Goal: find which of 10 crystals that contain cobalt has a longitudinal speed of sound of 3.9 km/s, within 0.1 km/s. We calculate the longitudinal speed of sound one candidate at a time with EAM in LAMMPS 22 Jul 2025. Earlier calculations supply the mean nearest-neighbour distance of the candidates. They appear in the following table.

| candidate | structure | mean nearest-neighbour distance (Å) |
|---|---|---|
| CoCu3Pt2 | P3m1 | 2.5495 |
| Ta2CoW | Heusler | 2.7472 |
| FeCo3Ni4 | P2/m | 2.4967 |
| Ti2Co3Ag | R-3m | 2.5999 |
| Co2Ni9Pt | P4/mmm | 2.4861 |
| CoNi8 | I4/mmm | 2.4885 |
| Co5Cu | Cm | 2.4954 |
| CoCuAu2Pd2 | Pm | 2.6604 |
| CoCuAg | P3m1 | 2.5840 |
| Ti2CoCu | P4/nmm | 2.5812 |

Earlier results for crystals that contain cobalt show that those with a larger mean nearest-neighbour distance mostly have a lower longitudinal speed of sound. This guides the choice of candidates. Co2Ni9Pt goes first, with a longitudinal speed of sound of 5.3 km/s. We need a lower value and turn to CoCuAu2Pd2, with a larger mean nearest-neighbour distance of 2.6604 Å. It returns 4.1 km/s. Above target, so a larger mean nearest-neighbour distance is next: Ta2CoW (2.7472 Å) gives 3.9 km/s. This crystal fits 3.9 km/s, so the search closes after three runs.